The mean nearest-neighbour distance of BAs (zinc blende) was to be brought to 2.0525 Å, within 0.0030 Å, by choice of the pressure. The runs used MACE-MPA-0 in MACE. The set of settings was fixed in advance at 0, 2.5, 5 and 10 GPa, so runs could be made at these values only.

A first run at 5 GPa gave 2.0625 Å.

The value so far was too high. Since pressure usually brings the atoms closer together, the next run used 10 GPa, which gave 2.0464 Å. The search ended without a match. The settings 5 GPa and 10 GPa are neighbours, and their results bracketed 2.0525 Å, yet both fell outside the tolerance. The nearest was 10 GPa, at 2.0464 Å. Linear interpolation between them placed the target at about 8.1 GPa.